Controlling the density of WO3 (P2_1/c) through the strain along [010] under uniaxial stress

The aim was to find the strain along [010] under uniaxial stress at which the density of WO3 (P2_1/c) reached 7.057 g/cm³ within 0.010 g/cm³. This was determined from PBE calculations in SIESTA. The grid of settings comprised -4.5, -3, -1.5 and 0 % only.

At 0 %, the initial calculation yielded 6.884 g/cm³. Because stretching a crystal usually lowers its density, and the result up to that point was too low, -1.5 % was chosen next. It gave 6.944 g/cm³. From the last two points, a linear estimate put the target at roughly -4.3 %. The closest setting, -4.5 %, was used next and gave 7.182 g/cm³. A straight line through the last two runs reached the target at about -2.9 %. The nearest available setting was -3 %, which gave 7.058 g/cm³. The run at -3 % gave 7.058 g/cm³, which met the target of 7.057 g/cm³.

The following table summarizes every run carried out for this section, in chronological order.

```
strain (%)	density (g/cm³)
0	6.884
-1.5	6.944
-4.5	7.182
-3	7.058
```